**Matching a required transverse strain of InBO3 (R-3c) through the strain along [1-100] under uniaxial stress**

The aim of this part was to find the strain along [1-100] under uniaxial stress at which the transverse strain of InBO3 (R-3c) reached 0.39 %, within 0.07 %. To answer this, calculations were run with r2SCAN in VASP. Calculations could be done only for the settings -2, -1, +1 and +2 %, and no values between or beyond these were available.

The first setting tried was +2 %, and the result was -0.71 %. At this point the value was too low. From physics, a crystal that is stretched in one direction usually shrinks across it. Following this, +1 % was run next and gave -0.36 %.

From a straight line through the two most recent runs, the target lay at about -1.1 %. The next run was made at -1 %, the nearest available setting, and gave 0.37 %. As this was close enough to 0.39 %, the search was finished.